# Finding a target shear modulus among crystals of space group P4/mmm that contain phosphorus

We look for a crystal with a shear modulus of 58 GPa within 2 GPa among 14 crystals of space group P4/mmm that contain phosphorus. Each candidate gets its own PET-OMat-S calculation in UPET 0.3.1.

Earlier calculations give the volume per atom of each candidate, as the following table lists.

```
candidate   volume per atom (Å³)
TaNbP2                    16.328
Mg4PbAs2P2                25.479
Li2GaPTe                  20.273
Li5MgP                    18.478
Ca6AsPN2                  21.375
TaVP2                     15.563
Ca2SnPCl3                 27.338
Mg6SbPN2                  15.733
Ba2VPO6                   12.735
Y2PN                      19.080
Mg6Zn2PN                  19.688
Ca2SnPI3                  34.537
CsMg4P3                   25.628
NaLaPI                    30.441
```

To choose candidates, we use a trend from earlier results: among crystals of space group P4/mmm that contain phosphorus, a larger volume per atom mostly comes with a lower shear modulus. A first calculation for Ca2SnPCl3 yields 18 GPa. The result falls short of the target. Next comes Li5MgP, whose volume per atom is smaller at 18.478 Å³, and it yields 12 GPa. The rule of thumb fails for Li5MgP: its result moves away from the target. The volume per atom is not all that counts, and the search continues. Since the value is too low, we choose Ba2VPO6, with a smaller volume per atom of 12.735 Å³, and obtain 79 GPa. Fitting a straight line to the last two results places the target at a volume per atom of about 14.535 Å³. TaVP2, at 15.563 Å³, is the closest of those left, and its result is 58 GPa. With this the target 58 GPa is reached, and this crystal is our answer. The search uses four runs.